Share of Ga replaced by In and the refractive index of GaAlN2 (Cm)

This section determines, by PBE calculations in the unnamed plane-wave code, the share of Ga replaced by In for which the refractive index of GaAlN2 (Cm) is 2.49, within 0.01. Runs are restricted to the settings 0, 33.3, 66.7 and 100 %.

A first calculation at 33.3 % gives a value of 2.34. With the value too low and the trend unknown, the next run is placed at 100 %, giving 2.48. As this is within the tolerance of the target value, no further runs were made. The search required two runs.